## Worked example: searching crystals that contain iodine for a target elastic constant C12

Our goal is a crystal with an elastic constant C12 of 59.2 GPa, allowing 2.0 GPa either way. There are 14 crystals that contain iodine to choose from, and each calculation, done with PBE in the unnamed plane-wave code, covers one of them. For each candidate, the formation energy is known from earlier calculations and is shown in the table.

| candidate | formation energy (eV/atom) |
|---|---|
| Na3SI (Pm-3m) | -1.16 |
| Cs2RbI3 (I4/mmm) | -1.65 |
| Hf2Sn2PI (P4mm) | -0.28 |
| Ag3IBr2 (P-3m1) | -0.34 |
| CuAg3I4 (P-43m) | -0.33 |
| LiI3O8 (P-4) | -0.56 |
| CaAg2IN (P4/mmm) | -0.21 |
| Li3SI (R3) | -1.28 |
| Cs2RbGe3I9 (P-3m1) | -0.94 |
| In2Ag2IBr2Cl (P4mm) | -0.52 |
| CaZnAsI (R3m) | -0.96 |
| Na3LiI4 (R-3m) | -1.35 |
| K3IBr2 (P-3m1) | -1.75 |
| K3SI (R3) | -1.22 |

To choose the next candidate, we use a trend from earlier results for crystals that contain iodine: where the formation energy is higher, the elastic constant C12 is mostly higher too. Our first calculation is for Na3SI, and it gives an elastic constant C12 of 6.9 GPa. This is too low, so a crystal with a higher formation energy is chosen next: CaAg2IN, with a formation energy of -0.21 eV/atom. It gives 58.7 GPa. That matches the target of 59.2 GPa, so the search ends with this crystal.